## Target mean nearest-neighbour distance for Pb7Te6Se (C2/m): a scan over biaxial strain in the (001) plane

The target is a mean nearest-neighbour distance of 3.236 Å for Pb7Te6Se (C2/m), with a tolerance of 0.002 Å. The setting varied is the biaxial strain in the (001) plane. Each run uses PET-OMat-S in UPET 0.3.1. The set of possible settings was limited to -0.8, 0, +0.8 and +1.6 %.

The starting point is 0 %. It gives 3.224 Å. The result so far is too low. It is known that stretching a crystal usually moves its atoms apart. The next run therefore uses +0.8 %. It gives 3.235 Å. The tolerance is met, and the search stops after two runs.